Here the question is at which pressure the mean nearest-neighbour distance of TiTaAl3Co3 (Pmm2) comes to 2.5515 Å (within 0.0010 Å). Calculations with PBEsol in VASP 6.6.1 provide the answer. Runs are available at 0, 1.5, 3, 4.5 and 6 GPa and at no other settings.

At 0 GPa, the starting point, the result is 2.5597 Å. The value so far is too high. Since pressure usually brings the atoms closer together, the next run moved to 3 GPa, which gave 2.5449 Å. From a straight line through the last pair of results, the target should be reached near 1.7 GPa. The nearest setting available to us is 1.5 GPa, and it yields 2.5520 Å. This is close enough to 2.5515 Å to satisfy the tolerance, and the search stops at this point.